Calculations with r2SCAN in VASP are carried out at several settings of pressure in order to determine where the minimum direct gap of MgZnO2 (P3m1) reaches 2.444 eV, within 0.030 eV. Calculations are available only at the following settings: 0, 4, 8 and 16 GPa.

The search begins at 0 GPa, where the result is 2.308 eV.

With the first run placed at the limit of the range and its value below the target, the choice of direction is fixed. The workflow proceeds to 8 GPa, for which the result is 2.447 eV.

This is sufficiently close to 2.444 eV, and the search concludes at this point.

Interpolation between the calculated points places the exact value of 2.444 eV at approximately 7.83 GPa.